This page tracks a search through 12 crystals that contain lanthanum for a density of states near the Fermi level of 0.475 states/eV per atom within 0.020 states/eV per atom, with each candidate calculated separately in Quantum ESPRESSO at the LDA level. Before these calculations, all structures were relaxed with PBEsol.

Below, each candidate is shown with its mean atomic mass, known beforehand.

<table>
<tr><th>candidate</th><th>structure</th><th>mean atomic mass (u)</th></tr>
<tr><td>La2AlRuO6</td><td>Fm-3m</td><td>50.2</td></tr>
<tr><td>La2MoN2O2</td><td>P-6m2</td><td>62.0</td></tr>
<tr><td>LaAl2Ge2</td><td>P-3m1</td><td>67.6</td></tr>
<tr><td>KLaNb2O6</td><td>P4/mmm</td><td>46.0</td></tr>
<tr><td>LaMn2Ge2</td><td>I4/mmm</td><td>78.8</td></tr>
<tr><td>LaHg5</td><td>P6/mmm</td><td>190.3</td></tr>
<tr><td>LaNi2Ge2</td><td>I4/mmm</td><td>80.3</td></tr>
<tr><td>LaTaCd2N4</td><td>I-4m2</td><td>75.1</td></tr>
<tr><td>LaTiO3</td><td>P3m1</td><td>47.0</td></tr>
<tr><td>La2ScTiO6</td><td>Fm-3m</td><td>46.7</td></tr>
<tr><td>LaCoAuGe2</td><td>I-4m2</td><td>108.0</td></tr>
<tr><td>LaTl3</td><td>Cu3Au type</td><td>188.0</td></tr>
</table>

For crystals that contain lanthanum, earlier results suggest that the mean atomic mass and the density of states near the Fermi level mostly rise together, so those with a higher mean atomic mass tend to have a higher density of states near the Fermi level. This guides the choice.

The search begins with LaNi2Ge2, at 0.781 states/eV per atom.

The target lies below this value. The next crystal should have a lower mean atomic mass, and KLaNb2O6, at 46.0 u, is chosen. Its result is 0.271 states/eV per atom.

The linear estimate from the last two results is a mean atomic mass of about 59.7 u, so we take La2MoN2O2, whose mean atomic mass of 62.0 u is nearest among those left. It gives 0.468 states/eV per atom.

This is the crystal we were looking for, so the search ends here, after three runs.